Which of 10 crystals that contain tin had a maximum zone-centre phonon frequency without LO shift of 564 cm⁻¹, to within 20 cm⁻¹, was determined by calculating one candidate at a time with MACE-MPA-0+D3(BJ) in MACE.

Before the search, the bulk modulus of each candidate was known from earlier calculations. The values were these.

| candidate | structure | bulk modulus (GPa) |
|---|---|---|
| HfGeSn2O8 | P2/m | 195.2 |
| ZnSnO3 | P2/c | 131.4 |
| Ce3SnO8 | C2/m | 186.0 |
| TiSnS4 | P3m1 | 45.7 |
| Mg2SnTe3 | Immm | 46.0 |
| Sn4SeS7 | P3m1 | 39.5 |
| Si4SnC5 | R3m | 200.9 |
| Mg4SiSnO8 | F-43m | 165.9 |
| TiSn2SeS5 | P3m1 | 37.1 |
| GeSnO3 | R32 | 145.2 |

For crystals that contain tin, earlier results showed that the maximum zone-centre phonon frequency without LO shift was mostly higher where the bulk modulus was higher. The search made use of this. Si4SnC5 was calculated first and gave 853 cm⁻¹. This was too high, so a crystal with a lower bulk modulus came next: GeSnO3, with 145.2 GPa. It gave 566 cm⁻¹. The result matched the target of 564 cm⁻¹ within the tolerance, so this crystal was the one sought.